### Pressure as a route to a target density in SnSiO4 (P2_1)

Calculations with SevenNet-0 in SevenNet are used to find at which pressure the density of SnSiO4 (P2_1) comes to 4.2 g/cm³, within 0.1 g/cm³. Runs could be performed at 0, 1.5, 3, 4.5 and 6 GPa and at no other settings.

The search begins at 0 GPa, which gives 3.5 g/cm³.

The value so far was too low. Since pressure raises the density, the next run moved to 1.5 GPa, which gave 4.0 g/cm³.

The direction was right, the distance not. At 3 GPa, further along, the value is 4.2 g/cm³.

That result is within the tolerance, and no further runs were needed.

Below, each of the runs described in this section is listed in the order in which it was made.

\begin{tabular}{lr}
\hline
pressure (GPa) & density (g/cm³) \\
\hline
0 & 3.5 \\
1.5 & 4.0 \\
3 & 4.2 \\
\hline
\end{tabular}